Our aim is a minimum direct gap of 0.78 eV for Sc2Ge2Te5 (P-3m1), within 0.01 eV, by choosing the biaxial strain in the (10-10) plane. We find the right setting through rev-vdW-DF2 calculations done with Quantum ESPRESSO 7.5. Calculations can be run only at the settings -1.6, -0.8, 0, +0.8 and +1.6 %.

At +1.6 %, the first calculation yields 0.82 eV. Too high at the first, end-of-range setting. That leaves settings on one side only. The next, +0.8 %, gives 0.80 eV. A linear estimate from the last two runs points to about 0.00 %. The nearest setting we can use is 0 %, and it gives 0.78 eV. Since this falls within the tolerance, the search ends after three runs.

All runs described above are summarised in the next table, in the order in which they were made.

| strain (%) | minimum direct gap (eV) |
|---|---|
| 1.6 | 0.82 |
| 0.8 | 0.80 |
| 0 | 0.78 |